The aim was to find the biaxial strain in the (111) plane at which the density of Ni3Ge (Cu3Au type) reached 10.07 g/cm³, within 0.03 g/cm³. This was determined by calculations with LDA in SIESTA. Runs were possible only at the following settings: -4.5, -3, -1.5 and 0 %.

At 0 %, the initial calculation yielded 9.70 g/cm³. The current value was too low, and because stretching a crystal usually lowers its density, the search turned to the side this implied. At -3 % the result was 10.08 g/cm³. The value was within the tolerance, so the search concluded after two runs. Interpolation between the runs indicated that exactly 10.07 g/cm³ would be reached at about -2.92 %.